The task is to find, among 11 crystals that contain lithium, a crystal with an effective hole mass of 0.6 mₑ, within 0.1 mₑ. We calculate the effective hole mass for one candidate after another, with PBE in GPAW.

Earlier calculations provide the band gap of every candidate, which we collect here.

| candidate | structure | band gap (eV) |
|---|---|---|
| Li4Br3Cl | Pm-3m | 5.183 |
| Li3As | P6/mmm | 0.959 |
| NaLiNbVS6 | R3 | 0.706 |
| LiInTeSe | I2_12_12_1 | 1.438 |
| Li6BiAs | P4/mmm | 0.490 |
| LiPbIO | C2/m | 2.431 |
| LiInTe2 | I4/mcm | 0.453 |
| Li2TiWO6 | R3 | 3.628 |
| Li2ZnSnS4 | Pmn2_1 | 1.830 |
| LiCuAgTeS3I | P1 | 1.043 |
| Li2CN2 | I4/mmm | 3.729 |

In earlier results for crystals that contain lithium, crystals whose band gap is larger mostly have an effective hole mass that is larger. This gives us a reasonable order in which to try the candidates.

We start the search with Li6BiAs and obtain 0.3 mₑ. We are below the target, and a crystal with a larger band gap comes next: LiCuAgTeS3I, at 1.043 eV. Its result is 0.7 mₑ. The result lies within the tolerance, which makes this the crystal sought. No further candidates need to be checked.